This search runs through 11 crystals of space group R-3m to find an effective hole mass of 0.977 mₑ, allowing 0.070 mₑ. Calculations with r2SCAN+D3(BJ) in VASP are done for one crystal at a time.

Earlier calculations give the minimum direct gap for every candidate. The values are as follows.

\begin{tabular}{lr}
\hline
candidate & minimum direct gap (eV) \\
\hline
PdPt3S8 & 0.68 \\
La2SeCl2F2 & 3.07 \\
Bi2Te3 & 0.68 \\
Bi2Te2S & 0.58 \\
Bi2Te2Se & 0.52 \\
LiAuCl2 & 2.00 \\
Bi2TeSe2 & 0.99 \\
Sb2S3 & 0.54 \\
MgCl2 & 6.48 \\
KBiO2 & 2.08 \\
ZrNCl & 2.46 \\
\hline
\end{tabular}

The choice is guided by earlier results for crystals of space group R-3m. In these, a larger minimum direct gap mostly accompanies a larger effective hole mass.

For the first candidate, MgCl2, the calculated effective hole mass is 1.271 mₑ. The result exceeds the target. The next candidate should have a smaller minimum direct gap, and La2SeCl2F2, at 3.07 eV, is chosen. It yields 0.999 mₑ. This is the crystal sought. The search ends after two runs.